The question is at what biaxial strain in its plane the maximum zone-centre phonon frequency without LO shift of ZnCd2Cl6 (single layer) equals 246.35 cm⁻¹, give or take 1.00 cm⁻¹. Each run is an LDA calculation in VASP 6.6.1. Keep in mind that runs are restricted to 0, +1.2, +2.4 and +3.6 %.

A first run at 0 % comes out at 256.76 cm⁻¹. We started at the end of the range, and the result came out too high. That leaves settings on one side only. Next is +1.2 %, which gives 249.04 cm⁻¹.

The direction is right but the step was too short. Going further, to +2.4 %, gives 241.88 cm⁻¹. The search ends without a match. The target of 246.35 cm⁻¹ falls between the results for +1.2 % and +2.4 %, two neighbouring settings, and neither result is close enough. +1.2 % comes nearest with 249.04 cm⁻¹. Interpolating linearly puts the target at about +1.7 %.